Determination of the pressure at which TiCu (P4/nmm) attains a target mean nearest-neighbour distance

The pressure at which the mean nearest-neighbour distance of TiCu (P4/nmm) reaches 2.521 Å, within 0.004 Å, was sought by calculations at the PBE level with SIESTA. No runs can be carried out except at 0, 4, 8 and 16 GPa.

A first calculation was made at 0 GPa, yielding 2.598 Å. So far the result is too high. It is known that pressure usually brings the atoms closer together. Accordingly, 8 GPa is chosen as the next setting, and 2.554 Å is obtained.

A linear estimate from the two most recent runs gives about 14.0 GPa. Since 16 GPa is the nearest available setting, it was used. The result was 2.519 Å. The target of 2.521 Å is thus met within the tolerance, and the search is ended after three runs.